The lattice parameter a of Re (hcp) should come to 2.774 Å, within 0.001 Å. The question is which pressure achieves this, and optB88-vdW calculations in Quantum ESPRESSO settle it. The calculations could be run only at 0, 2.5, 5 and 10 GPa.

The first run, at 10 GPa, gives 2.750 Å. The value stands too low at this point. Because pressure usually shortens the lattice parameters, the right move is clear. The search goes to 2.5 GPa. There it finds 2.768 Å. Drawing a straight line through the last two results points to about 0.0 GPa. The closest setting we can use is 0 GPa. It gives 2.774 Å. This result is close enough to the target of 2.774 Å. The search is over after three runs.